# Choice of shear strain between [001] and [110] for a target mean nearest-neighbour distance of Zn2CdTe3 (I-4m2)

Target: a mean nearest-neighbour distance of 2.672 Å for Zn2CdTe3 (I-4m2), within 0.001 Å. The shear strain between [001] and [110] is varied, and each run is calculated with PET-MAD-S 1.6 in UPET 0.3.1. The available settings are limited to 0, +1.5, +3 and +4.5 %.

At 0 %, the first run yields 2.684 Å. With the value of the first run too high at the extreme setting, the search can proceed in one direction only. It continues with +1.5 %, giving 2.680 Å.

Fitting a straight line to the last two runs puts the target near +4.5 %. At +4.5 %, the nearest available setting, the result is 2.672 Å. This satisfies the target within tolerance, and the search ends.